Question: at which biaxial strain in the (0001) plane does the basal-plane product of resistivity and mean free path of Ag (P6_3/mmc) reach 8.16 ×10⁻¹⁶ Ω m², within 0.02 ×10⁻¹⁶ Ω m²? Calculations with r2SCAN in the unnamed plane-wave code are used to answer it. Only the following settings can be checked: -4.5, -3, -1.5 and 0 %.

Run 1 was made at 0 % and gave 8.41 ×10⁻¹⁶ Ω m². The first run used the setting at one end of the range, and its value came out too high. Only settings on one side remain, so -3 % is next. It gives 8.08 ×10⁻¹⁶ Ω m². Since the results at -3 % and 0 % bracket the target, the next run is at -1.5 %, which lies between them. Result: 8.15 ×10⁻¹⁶ Ω m². Since this is within tolerance, the search ends after three runs.